## Which biaxial strain in the (0001) plane brings the mean nearest-neighbour distance of Mg2ZnCdO4 (P3m1) to a set value

We look for the biaxial strain in the (0001) plane that brings the mean nearest-neighbour distance of Mg2ZnCdO4 (P3m1) to 1.995 Å, allowing a deviation of 0.001 Å. The runs are r2SCAN calculations carried out in the unnamed code. Here the available settings are -1.2, 0, +1.2 and +2.4 %, and results exist for no others.

Starting at 0 %, the result is 1.990 Å. The result up to now is too low. It is known that stretching a crystal usually moves its atoms apart, so the setting should be changed in that sense, and we therefore try +1.2 %, obtaining 1.995 Å. Since this lies within the tolerance of the target value, we stop here, having made two runs in total.